# Search over number of layers for the target electron affinity of AlSe (C2/m)

Runs with r2SCAN+D3(BJ) in GPAW 26.7.0 determine at which number of layers the electron affinity of AlSe (C2/m) equals 3.352 eV, within 0.005 eV. The search is limited to the settings 1, 2, 3 and 5 layers.

The first run, at 5 layers, gives 3.461 eV. The first run uses a setting at the end of the available range and gives a value that is too high. Only settings on one side remain, so the next run uses 2 layers, which gives 3.408 eV. The result moves toward the target but falls short, so we continue to 1 layer and obtain 3.355 eV. The run at 1 layer gives 3.355 eV, which meets the target of 3.352 eV. The search takes three runs.

The table below gives each run in turn, in the order in which it was made.

\begin{tabular}{lr}
\hline
layers & electron affinity (eV) \\
\hline
5 & 3.461 \\
2 & 3.408 \\
1 & 3.355 \\
\hline
\end{tabular}